Which of 8 crystals of space group P3m1 has a maximum zone-centre phonon frequency without LO shift of 530.38 cm⁻¹, within 20.00 cm⁻¹? The maximum zone-centre phonon frequency without LO shift is calculated with SevenNet-0 in SevenNet, one candidate at a time.

Known mean nearest-neighbour distances of the candidates, from earlier calculations:

```
candidate   mean nearest-neighbour distance (Å)
MgZn2Sn3O6                                 2.08
In3TlN4                                    2.20
Ba2TeO                                     2.82
VSiC2                                      1.90
InAuPdSn                                   2.77
FeCo4Ni                                    2.45
ZrSi3Ge4                                   2.44
ScAl4BN6                                   1.83
```

In earlier results for crystals of space group P3m1, mean nearest-neighbour distances and maximum zone-centre phonon frequencies without LO shift mostly move in opposite directions, a larger mean nearest-neighbour distance going with a lower maximum zone-centre phonon frequency without LO shift. This guides the choice.

Start with FeCo4Ni: 328.23 cm⁻¹. Too low, hence In3TlN4, with mean nearest-neighbour distance 2.20 Å, which is smaller. It gives 528.19 cm⁻¹. This matches 530.38 cm⁻¹ within the tolerance, so this crystal is the one looked for.